### Locating a target value of maximum zone-centre phonon frequency without LO shift among crystals of space group R32

Which of 13 crystals of space group R32 has a maximum zone-centre phonon frequency without LO shift of 646 cm⁻¹ within 5 cm⁻¹? To answer this, candidates were calculated one after another using SevenNet-0 as implemented in SevenNet 0.13.0. The table below gives the volume per atom of each candidate, taken from earlier calculations.

| candidate | volume per atom (Å³) |
|---|---|
| LaLuSc2O6 | 13.057 |
| LaLu2SbO6 | 14.657 |
| ZnSiO3 | 9.155 |
| LaYSc2O6 | 13.215 |
| La2ZrPbO6 | 17.493 |
| GaAg3O3 | 15.308 |
| SrHfTi2O6 | 11.768 |
| LaLuAl2O6 | 10.645 |
| YAlO3 | 11.699 |
| YSc2InO6 | 12.836 |
| LuAl2BiO6 | 10.528 |
| LaSc2SbO6 | 13.481 |
| SrAl2SnO6 | 10.716 |

Earlier results for crystals of space group R32 show that those with a larger volume per atom mostly have a lower maximum zone-centre phonon frequency without LO shift, and this trend was used to guide the choice of candidates. We began with LuAl2BiO6, obtaining a maximum zone-centre phonon frequency without LO shift of 730 cm⁻¹. The value lies above the target. The next candidate, LaLu2SbO6, has a larger volume per atom of 14.657 Å³ and yields 619 cm⁻¹. The last two results, connected by a straight line, point to a volume per atom of around 13.653 Å³. Of those remaining, LaSc2SbO6 lies nearest at 13.481 Å³ and yields 647 cm⁻¹. The search thus ends with this crystal, whose value agrees with the target of 646 cm⁻¹ within the tolerance.